Determination of the strain along [100] under uniaxial stress at which AuBr (P4_2/ncm) attains a prescribed volume per atom

For AuBr (P4_2/ncm), the strain along [100] under uniaxial stress is sought at which the volume per atom equals 27.06 Å³ within a tolerance of 0.01 Å³. The calculations are done with PBE+D3(BJ) in the unnamed plane-wave code. Runs are possible at -4.5, -3, -1.5 and 0 %, and at no intermediate or other setting.

The initial calculation at -3 % yields 27.16 Å³.

The result so far is too high, and since stretching a crystal usually gives it more volume, the setting -4.5 % is the appropriate next step. It gives 27.06 Å³. This lies within the tolerance of the target value, and no further runs are needed.